Question: which of 10 crystals of space group Cm has a bulk modulus of 170.1 GPa, within 6.0 GPa? We calculate the bulk modulus one candidate at a time, using MACE-MPA-0 in MACE 0.3.16.

We already have mean nearest-neighbour distances for all candidates from earlier calculations. They are listed below.

```
candidate      mean nearest-neighbour distance (Å)
B3AsPN                                        1.76
Co2NiRu2Si10                                  2.34
Zr2Hf4C3N3                                    2.27
Al6AsP5                                       2.32
Zn3CdHg2S6                                    2.41
KEuAl2Au2                                     2.82
Al6SbAs3P2                                    2.43
Ga2In4SbAs2P3                                 2.53
NiPd2Ir5Si8                                   2.39
MgCdSn2O6                                     2.05
```

For crystals of space group Cm, earlier results link mean nearest-neighbour distance and bulk modulus. As the mean nearest-neighbour distance rises, the bulk modulus usually falls. The choice follows that link. Candidate 1 is KEuAl2Au2. It gives 35.8 GPa. The result is below the target. The next candidate should have a smaller mean nearest-neighbour distance. We take Co2NiRu2Si10, whose mean nearest-neighbour distance is 2.34 Å, and get 167.5 GPa. Co2NiRu2Si10 meets the target with 167.5 GPa. The search took two runs.